Here we ask which of 15 crystals of three elements comes within 0.30 g/cm³ of a density of 5.44 g/cm³. Calculations with MACE-MPA-0 in MACE are run for one candidate after another.

For every candidate, the mean atomic mass is known in advance and listed below.

\begin{tabular}{lrr}
\hline
candidate & structure & mean atomic mass (u) \\
\hline
CoNiSn2 & P6/mmm & 88.8 \\
Al6Pt5Ru & C2/m & 103.2 \\
Zr3Si2O10 & C2/m & 32.7 \\
ZnSe3C & R-3c & 62.9 \\
NaAlGe & half-Heusler & 40.9 \\
AlNiRu & P3m1 & 62.2 \\
RbBiO2 & C2/c & 81.6 \\
CuAg6Pt7 & Amm2 & 148.3 \\
TiTaO4 & P2\_1/c & 48.8 \\
SiGe3O8 & Immm & 31.2 \\
PdRuGe2 & P2\_1 & 88.2 \\
Ti2GeC & P6\_3/mmc & 45.1 \\
GaAl3N4 & C2/m & 25.8 \\
NbPdSe & P2\_13 & 92.8 \\
In2Cu3Ag & Amm2 & 88.0 \\
\hline
\end{tabular}

When choosing among crystals of three elements, it helps that a higher mean atomic mass has mostly gone with a higher density in earlier results for such crystals. We let this guide the search.

The first candidate is AlNiRu, and its density comes out at 7.99 g/cm³. That is too high, so next we take a crystal with a lower mean atomic mass: Zr3Si2O10, whose mean atomic mass is 32.7 u. It gives 4.44 g/cm³. Joining the last two results with a straight line points to a mean atomic mass of about 41.0 u. Among the remaining crystals, NaAlGe is closest with 40.9 u. It yields 3.13 g/cm³. With NaAlGe we ended up further from the target, contrary to the rule of thumb. Clearly mean atomic mass does not decide everything, and we continue. We are too low, which points to a crystal with a higher mean atomic mass. With 48.8 u, TiTaO4 fits, and it gives 7.72 g/cm³. A linear estimate from the last two results suggests a mean atomic mass of roughly 44.9 u. Ti2GeC, with 45.1 u, is the nearest candidate left, and its result is 5.60 g/cm³. That makes this crystal the one we wanted, and the search is done.